Which of 11 crystals that contain ruthenium has a formation energy of -2.04 eV/atom, within 0.07 eV/atom? Candidates are calculated one at a time with PBE in VASP 6.6.1. The mean atomic mass of each candidate is already known:

| candidate | mean atomic mass (u) |
|---|---|
| Ta3Co3RuGe (R3) | 112 |
| Ba2RuSnO6 (C2/m) | 59 |
| Al3Ru2 (I4/mmm) | 57 |
| Pt5RuSiGe2 (Pm) | 139 |
| YAlRu3Si (P6_3/mmc) | 75 |
| Zn2RhRu (Heusler) | 84 |
| MnRuAs (P-62m) | 77 |
| Sr2RuSnO6 (P4/mbm) | 49 |
| RuGe (NiAs type) | 87 |
| Nd2MnRu4C4 (Pbam) | 72 |
| NiRuSiGe (P2_1) | 65 |

Among crystals that contain ruthenium, earlier results show that a higher mean atomic mass mostly goes with a higher formation energy. This guides the choice of candidates. Al3Ru2 comes first and gives -0.69 eV/atom. To lower the result, Sr2RuSnO6 is tried, with a lower mean atomic mass of 49 u. It gives -1.99 eV/atom. This crystal is the one sought, and the search ends.